# Search among crystals that contain antimony for a specified bulk modulus

A bulk modulus of 17.6 GPa, to within 2.0 GPa, is sought among 13 crystals that contain antimony. One candidate at a time is calculated with PET-OMat-S in UPET.

Values of the volume per atom are available for all candidates from earlier calculations. They are set out in the following table.

\begin{tabular}{lr}
\hline
candidate & volume per atom (Å³) \\
\hline
In2Ni3Cu3Sb2 (Pmm2) & 16.620 \\
Ga5InSb3P3 (Cm) & 26.137 \\
Ga2Pd3Sb2 (C2/m) & 20.288 \\
Al2In2SbAs3 (Fmm2) & 27.955 \\
Al7Sb3AsP3 (P1) & 24.803 \\
CuSbS2 (R-3m) & 19.017 \\
InNi2Sb (P4/mmm) & 16.313 \\
AlGaSbAs (P3m1) & 26.828 \\
Al4SbAs2P (R3m) & 24.374 \\
CaFeSbF (P4/nmm) & 18.177 \\
Ga2B2Sb3P (Fmm2) & 21.522 \\
Na4HgSb2 (R-3m) & 34.574 \\
Al2Ga2SbAs3 (R3m) & 25.233 \\
\hline
\end{tabular}

Earlier results for crystals that contain antimony show that a larger volume per atom mostly goes with a lower bulk modulus. This is used to guide the choice of candidates.

The first candidate is In2Ni3Cu3Sb2, and its bulk modulus comes out as 100.5 GPa. The value exceeds the target. Next, Al2In2SbAs3 is chosen for its larger volume per atom (27.955 Å³), and 52.3 GPa is obtained. Too high a value calls for a larger volume per atom, and Na4HgSb2, with 34.574 Å³, is calculated next, yielding 16.4 GPa. The search is ended here, since this crystal is the one sought. It was found after three runs.